### Search among crystals that contain iodine for a given band gap

Task: find which of 10 crystals that contain iodine has a band gap of 3.1 eV, within 0.2 eV. The band gap is calculated for one candidate at a time with HSE06@PBE in GPAW. Structure relaxation was done separately, with PBEsol.

The following table gives the mean atomic mass of every candidate, known in advance.

| candidate | structure | mean atomic mass (u) |
|---|---|---|
| K2Ge2I3Br3 | Cm | 84 |
| Na3LiI4 | Pm-3m | 73 |
| Rb2SnPbI6 | P4/mmm | 126 |
| Li2SnPbI6 | P4/mmm | 110 |
| Ba4I3ClF4 | I4mm | 87 |
| Rb2ZnCdH4I6O2 | P1 | 72 |
| Li4H8I2BrClO4 | Pm | 23 |
| K2SnPbIBr5 | Pmmm | 93 |
| Tl2SnPbI6 | P4/mmm | 150 |
| KIO3 | R3m | 43 |

Within crystals that contain iodine, candidates with a higher mean atomic mass have mostly shown a smaller band gap in earlier results, which directs the selection.

Run 1: K2Ge2I3Br3, giving 0.9 eV.

The result lies below the target, so the search moves to a lower mean atomic mass. KIO3, at 43 u, gives 3.0 eV.

With this crystal the target 3.1 eV is met, and the search ends after two runs.